CoB (Cmcm): adjusting strain along [100] under uniaxial stress to reach a given Fermi velocity

The task in this entry is to find the strain along [100] under uniaxial stress at which the Fermi velocity of CoB (Cmcm) comes to 3.24 ×10⁵ m/s, with a tolerance of 0.01 ×10⁵ m/s. I use PBE in the unnamed plane-wave code. Only the settings -1.2, 0, +1.2 and +2.4 % are open to calculation.

At 0 % the result is 3.18 ×10⁵ m/s. The value is below the target. A single run does not tell me the direction, so I try -1.2 % next and get 3.24 ×10⁵ m/s. The result falls inside the tolerance, and I stop the search at this point.